A search of crystals that contain cerium for a given formation energy

The search covers 13 crystals that contain cerium for a formation energy of −1.789 eV/atom ± 0.100 eV/atom. Each candidate is calculated separately with SevenNet-l3i5 in SevenNet.

The candidates and their volumes per atom, from earlier calculations:

```
candidate     structure  volume per atom (Å³)
KCeIrO4            I4mm                 14.01
CeIr3B            Pm-3m                 15.72
CeIr2Si2         I4/mmm                 17.03
Ba2CeNbO6        P4/mmm                 16.26
Ce3ZrO8           Pm-3m                 13.02
CeYCu4Si2Ge2       P4mm                 16.67
CeLuMgGe2          Cmmm                 22.74
Ce2TiO6           P-3m1                 12.22
CeCuSn           P6_3mc                 23.18
Ce2HfO6           P-3m1                 12.67
CeAgSb2          P4/nmm                 25.47
Ce2LuYO6           P3m1                 14.45
Ce2LuScO6          P3m1                 14.00
```

For crystals that contain cerium, earlier results link a larger volume per atom to a higher formation energy in most cases. This trend guides which candidate comes next.

The search starts with CeIr3B: formation energy is −0.588 eV/atom.

The value is too high. Ce2TiO6, whose volume per atom is smaller at 12.22 Å³, gives −3.160 eV/atom.

From a straight line through the last two points, the target lies at a volume per atom of roughly 14.09 Å³. KCeIrO4, with 14.01 Å³, comes closest and gives −1.844 eV/atom.

The target is met within the tolerance, and this crystal ends the search.